Which of 16 crystals of space group P4mm has an elastic constant C11 of 135 GPa, within 10 GPa? We answer this by calculating one candidate at a time with PET-OMat-S in UPET 0.3.1.

Previous calculations provide the mean nearest-neighbour distance of all candidates, and we summarise them in the table that follows.

| candidate | mean nearest-neighbour distance (Å) |
|---|---|
| Cd3CoAgAu3 | 2.8832 |
| SrTi2Si2 | 2.6146 |
| TiNiPtRu | 2.5904 |
| Al3CoPtRh | 2.5567 |
| Rb2Mg2BiSb | 3.2502 |
| Cd2Fe3Ni3C2 | 2.0809 |
| CrFeNiPt | 2.5497 |
| TiTaCo3Ru3 | 2.5942 |
| ScNbGe2Te2 | 2.8385 |
| Zn2Ni2SbAs | 2.5646 |
| Ni2Pt2Si3Ge | 2.3483 |
| Fe5Co6NiPt2 | 2.4550 |
| TaNbCr2N2 | 2.0880 |
| CrTeO6 | 1.7843 |
| ZrHfCu2Si4 | 2.5515 |
| Al3NiRhIr | 2.5556 |

To guide the choice, we rely on a trend seen in earlier results for crystals of space group P4mm: where the mean nearest-neighbour distance is larger, the elastic constant C11 is mostly lower.

The first candidate is Cd3CoAgAu3. Its elastic constant C11 comes out as 119 GPa. That is too low, so a crystal with a smaller mean nearest-neighbour distance is next: ScNbGe2Te2, with a mean nearest-neighbour distance of 2.8385 Å. It gives 135 GPa. That meets the target of 135 GPa, so the search stops with this crystal.